Runs with optPBE-vdW in VASP are to find the strain along [11-20] under uniaxial stress at which the volume per atom of CuCSN (R3m) is 17.65 Å³, within 0.01 Å³. The settings are limited to -1, 0, +1 and +2 %.

First run at +1 %: 17.79 Å³. Because stretching a crystal usually gives it more volume and the current value is too high, 0 % is tried next. It gives 17.72 Å³. A straight line through the last two results points to about -1.0 %. -1 % is the nearest setting and gives 17.65 Å³. This lies within tolerance. No further runs are needed.